A crystal with a set volume per atom among crystals with the spinel structure

Looking among 13 crystals with the spinel structure for a volume per atom of 9.65 Å³ within 0.40 Å³. Volume per atom is calculated for one candidate at a time, with SevenNet-0 in SevenNet.

Each candidate with its known mean atomic mass:

```
candidate  mean atomic mass (u)
MnCr2O4                   31.85
Ga2CoO4                   37.48
MgIn2O4                   45.42
Ga2CdO4                   45.12
CaRh2O4                   44.27
Al2CdS4                   42.09
In2CdS4                   67.18
Cr2FeS4                   41.15
Cr2NiS4                   41.56
ZnAl2Se4                  62.18
Al2CuO4                   25.93
Cr2NiO4                   32.38
Fe2CoO4                   33.52
```

For crystals with the spinel structure, earlier results link a higher mean atomic mass mostly to a larger volume per atom, which guides the next choice. Start with In2CdS4. Its volume per atom is 23.94 Å³. To bring the result down, MnCr2O4 was tried, having a lower mean atomic mass of 31.85 u. It gives 11.35 Å³. Linear estimate from the last two results: mean atomic mass about 27.08 u. Closest remaining is Al2CuO4, at 25.93 u, giving 9.71 Å³. This crystal meets the target of 9.65 Å³ within tolerance. Search ends.